Adjusting the pressure to set the Grüneisen parameter of Y (hcp)

Calculations at the PET-OMAD-S level in UPET were used to locate the pressure at which Y (hcp) attains a Grüneisen parameter of 0.63, to within 0.01. Runs can be carried out only at 0, 1, 2 and 4 GPa, with no intermediate settings.

A first calculation at 0 GPa gives a value of 0.55. With the first run placed at one end of the range of settings and its result too low, all remaining candidates lie on a single side. Among them, 1 GPa comes next, and it gives 0.58. According to a linear estimate from the last two runs, the target is reached at about 2.7 GPa. At 2 GPa, the closest available setting, we find 0.63. The result lies close enough to 0.63 to fall within the tolerance, and no further runs are needed.